# Finding the pressure that gives ReB2 (P6_3/mmc) the wanted Drude plasma energy

We want the pressure at which ReB2 (P6_3/mmc) has a Drude plasma energy of 6.20 eV, to within 0.01 eV. To find it we run PBEsol in the unnamed plane-wave code at several settings. The setup allows runs at 0, 4, 8, 12 and 16 GPa and at nothing in between.

Starting point: 0 GPa, which gives 6.13 eV. The first run sat at one end of the available range and came out too low, so only settings on one side remain. The next run uses 4 GPa and gives 6.20 eV. This is within the tolerance, and the search is complete after two runs.